**Biaxial strain in the (100) plane needed to reach a target volume per atom in NbAlBr2N2 (Pm)**

The task is to find the biaxial strain in the (100) plane at which NbAlBr2N2 (Pm) has a volume per atom of 17.155 Å³, to within 0.020 Å³. The calculations use PBE+D3(BJ) in VASP 6.6.1. For this question, results exist at -0.5, 0, +0.5 and +1 % only.

The first run, at 0 %, gives 17.271 Å³. Because stretching a crystal usually gives it more volume, a result that is too high tells us which side to search on. The next run uses -0.5 % and gives 17.143 Å³. Since this lies within the tolerance, the search is finished. Between the calculated points, an interpolation places exactly 17.155 Å³ at roughly -0.453 %.